**Finding the share of Li replaced by Na that gives Li2O (antifluorite) a chosen density**

This section follows a search for the share of Li replaced by Na at which the density of Li2O (antifluorite) equals 2.39 g/cm³ within 0.02 g/cm³, using PBEsol in VASP. Runs exist for 0, 25, 50, 87.5 and 100 % and for no other settings, so the question has to be answered on this grid.

At 50 %, the starting point, the result is 2.23 g/cm³. The result is too low, but from one point we cannot yet see the direction. A second run at 0 % gives 2.06 g/cm³. From a straight line through the two latest points, the target should lie near 97 %. The closest setting available, 100 %, yields 2.44 g/cm³. A linear estimate based on the last two runs places the target at roughly 87 %. At 87.5 %, the closest setting we can use, the result is 2.40 g/cm³. This agrees with the target within the tolerance, which concludes the search.